**Dependence of the volume per atom of Si6GeSn5 (P3m1) on biaxial strain in the (0001) plane**

At which biaxial strain in the (0001) plane does the volume per atom of Si6GeSn5 (P3m1) equal 26.182 Å³, within 0.090 Å³? PBE calculations in VASP are used to answer this. Runs are available at -3, -2, -1 and 0 % and at no intermediate or further settings.

Starting at 0 %, the calculated value is 26.831 Å³. The result so far is too high. Since stretching a crystal usually gives it more volume, the next run used −2 %, which gave 25.951 Å³. The target lies between the results at −2 % and 0 %, so the next run is at −1 %, between them. It gives 26.386 Å³. The target of 26.182 Å³ lies between the results for −2 % and −1 %, which are neighbouring settings, but neither result is within the tolerance. The closest is −1 %, with 26.386 Å³. A straight line between the two results reaches the target at about −1.5 %.